Finding the strain along [0001] under uniaxial stress that gives InAlN2 (P3m1) a chosen mean nearest-neighbour distance

Which strain along [0001] under uniaxial stress gives InAlN2 (P3m1) a mean nearest-neighbour distance of 2.002 Å, within 0.001 Å? Runs with MACE-MPA-0 in MACE settle it. Calculations can be done at -1.5, 0, +1.5 and +3 % and at no other setting.

First run: 0 %, result 1.993 Å. So far the result is too low. Because stretching a crystal usually moves its atoms apart, the search moves to +3 %, which gives 2.012 Å.

A linear estimate from the last two runs puts the target near +1.4 %. The closest setting, +1.5 %, gives 2.002 Å. Close enough to the target. Search finished after three runs.